# Tuning the mean nearest-neighbour distance of ZnCdSeS (P3m1) by strain along [0001] under uniaxial stress

We looked for the strain along [0001] under uniaxial stress at which the mean nearest-neighbour distance of ZnCdSeS (P3m1) comes to 2.4804 Å, allowing a tolerance of 0.0009 Å. Each run used PET-OMat-S in UPET. Bear in mind that we can only look at -2.4, -1.6, -0.8 and 0 %, since those are the settings for which runs can be done here.

At -2.4 %, the starting point, the result is 2.4779 Å.

The value so far is too low. Since stretching a crystal usually moves its atoms apart, the next setting to try is -0.8 %, which gives 2.4856 Å.

From the last two runs, a linear estimate places the target at about -1.88 %. At -1.6 %, the closest available setting, the result is 2.4822 Å.

Here the available settings are simply too coarse. The target of 2.4804 Å falls between neighbouring settings -2.4 % and -1.6 %, and neither result is within the tolerance. Interpolating in a straight line gives about -1.93 %. The closest actual result is 2.4822 Å, for -1.6 %.

The following table gathers the runs described above, listed in the sequence in which they were made.

| strain (%) | mean nearest-neighbour distance (Å) |
|---|---|
| -2.4 | 2.4779 |
| -0.8 | 2.4856 |
| -1.6 | 2.4822 |